The task was to find, by calculation with PET-MAD-S 1.6 in UPET, the biaxial strain in the (001) plane at which Ni4SiGe3 (Pm) has an in-plane stress of 3.8 GPa within 0.4 GPa. I should say that runs are possible at -2, -1, +1 and +2 % and at nothing in between.

The first setting tried was −1 %, and it gave −2.2 GPa. Up to now the value is too low. It is known that more stretching needs more tensile stress. Following that, the search moves on to +1 %, where the result is 2.0 GPa.

A straight line through the last two runs reaches the target at about +1.9 %. The nearest setting available is +2 %, which gave 3.7 GPa. That meets the target within the tolerance, so there was no need to go further. In all, the search used three runs.